At which pressure does HfTiMo2O8 (P2/m) have a lattice parameter c of 9.46 Å? Tolerance 0.01 Å. Runs use MACE-MPA-0 in MACE 0.3.16. The available settings are 0, 2.5, 5 and 7.5 GPa. Nothing in between can be run.

Run 1, at 5 GPa, gives 9.41 Å.

The result is too low. From physics, pressure usually shortens the lattice parameters. So the search goes to 2.5 GPa. It gives 9.46 Å. Close enough to 9.46 Å. Search done after two runs.